We searched for the biaxial strain in the (0001) plane that gave TiAs (NiAs type) a maximum zone-centre phonon frequency without LO shift of 254 cm⁻¹, within 1 cm⁻¹. The calculations used PET-MAD-S 1.6 in UPET 0.3.1. The answer had to come from runs at -0.8, 0, +0.8 and +1.6 %. Those were the only settings allowed.

First we tried −0.8 %. That gave 274 cm⁻¹. The first run sat at the edge of the available settings, and its value came out too high. That left one side to search. 0 % came next and gave 267 cm⁻¹. The linear estimate from the last two runs was about +1.49 %. The nearest setting we could use was +1.6 %. There the value was 254 cm⁻¹. That fell within the tolerance. No further run was needed.